Among 11 crystals of four elements, one with a band gap of 2.123 eV, within 0.080 eV, is sought. Candidates are calculated one at a time with LDA in GPAW 26.7.0. Geometries come from a prior relaxation with r2SCAN. Known for all candidates is the mean atomic mass, listed here:

| candidate | structure | mean atomic mass (u) |
|---|---|---|
| LiV4BiO12 | P-1 | 34.0 |
| TiTa4WC6 | C2/m | 85.6 |
| MgVAsO6 | Cm | 27.4 |
| YGaIn4N6 | P3 | 58.5 |
| Zr3Hf3AlSn | R-3 | 119.4 |
| Li2TaNbO6 | Fm-3m | 38.4 |
| Cu3Au3Sn5Bi | P3m1 | 132.0 |
| MgZn3Cd4O8 | Pm | 49.9 |
| Na2MgC2O6 | R-3 | 17.3 |
| TiWSi2Ge2 | P4mm | 72.2 |
| TiSn3Te4S4 | C2/m | 86.9 |

For crystals of four elements, earlier results show that the band gap is mostly smaller when the mean atomic mass is higher, so the next candidate is chosen with that in mind. Calculated first, TiTa4WC6 gives a band gap of 0.000 eV. That lies below the target. Choosing a lower mean atomic mass leads to MgVAsO6, at 27.4 u, which gives 2.116 eV. This crystal meets the target within the tolerance, which ends the search.